**The elastic constant C33 of crystals of four elements: a search for a set value**

The task is to find a crystal with an elastic constant C33 of 127 GPa, within 30 GPa. There are 12 crystals of four elements to choose from. We calculate them one by one with PBEsol in VASP.

Below is the mean nearest-neighbour distance of each candidate, as found in earlier calculations.

\begin{tabular}{lrr}
\hline
candidate & structure & mean nearest-neighbour distance (Å) \\
\hline
Lu2GaInO6 & P-6m2 & 2.044 \\
TiTa2W2C5 & I4/mmm & 2.143 \\
AlBSbP & P3m1 & 2.155 \\
Cd5TeSeS3 & R3m & 2.571 \\
CdPb2Te2S & P-3m1 & 2.984 \\
ScAlGa2N4 & P-4m2 & 1.955 \\
Nb2Co2SiGe & P-4m2 & 2.422 \\
ScInAg2O4 & P-3m1 & 2.075 \\
In2CuAsTe2 & I-4m2 & 2.600 \\
Al2NiAgRu & I4mm & 2.535 \\
ZrHfPb2O6 & P4/mmm & 2.228 \\
HfV2CN2 & I4/mmm & 2.047 \\
\hline
\end{tabular}

Earlier results for crystals of four elements show a pattern. Those with a larger mean nearest-neighbour distance mostly have a lower elastic constant C33. We use this to choose the next candidate. The first candidate is ZrHfPb2O6. Its elastic constant C33 comes out as 343 GPa. This is too high. So we pick a crystal with a larger mean nearest-neighbour distance: Al2NiAgRu, with 2.535 Å. It gives 218 GPa. The value is above the target. Next comes In2CuAsTe2, whose mean nearest-neighbour distance is larger at 2.600 Å. The result is 72 GPa. Linear estimate puts the mean nearest-neighbour distance at about 2.576 Å, so Cd5TeSeS3 (2.571 Å) is next. It gives 86 GPa. The search ends here without a match. From the results so far and the rule behind the search, the wanted crystal should have a mean nearest-neighbour distance between 2.535 Å and 2.571 Å. No untried candidate falls in that range. The closest result was that of Cd5TeSeS3, at 86 GPa.